At which strain along [100] under uniaxial stress does Sc4AlN5 (I4/mmm) have a density of 4.24 g/cm³, to within 0.01 g/cm³? We address this with PBE calculations in Quantum ESPRESSO. Runs were possible only at the settings -2, -1, 0, +1 and +2 %.

The first run, at 0 %, gives 4.19 g/cm³.

The value obtained so far is too low. Since stretching a crystal usually lowers its density, the search moves to -1 %. This run gives 4.21 g/cm³.

A linear estimate from the last two points puts the target near -2.5 %. We run at -2 %, the closest setting available. The result is 4.24 g/cm³.

The result is within the tolerance. No further runs are needed.